We search 14 crystals that contain cadmium for a formation energy of -0.44 eV/atom, within 0.06 eV/atom, with one WC calculation in SIESTA per candidate.

The volume per atom of each candidate, known from earlier calculations, is listed below.

```
candidate    structure  volume per atom (Å³)
ZnCdSiO4          Imma                 11.01
CdPbS2            P3m1                 29.09
AlCdS2Cl          P2/m                 22.33
Mg3CdSe2S2          Cm                 25.43
K4CdBi2           R-3m                 45.58
Cd2Hg5Te7          R3m                 35.38
SrCdF4          P4/mmm                 14.56
ZnCdSnO4          Imma                 12.98
CdHg3Se4         P-43m                 29.14
Zn2Cd2Te3Se       Pmm2                 29.93
Cd3HgSe4         P-43m                 28.61
Cd2Rh           P4/mmm                 20.46
MgCd2Se2S         P3m1                 20.82
MgZnCd2O4        P-4m2                 14.00
```

Among crystals that contain cadmium, a larger volume per atom has mostly gone with a higher formation energy in earlier results. The choice is guided by this.

First, ZnCdSiO4 is calculated, giving -1.79 eV/atom. Too low. The next candidate has a larger volume per atom: Cd3HgSe4, at 28.61 Å³, gives -0.48 eV/atom. This result is within tolerance of the target, so this is the crystal sought.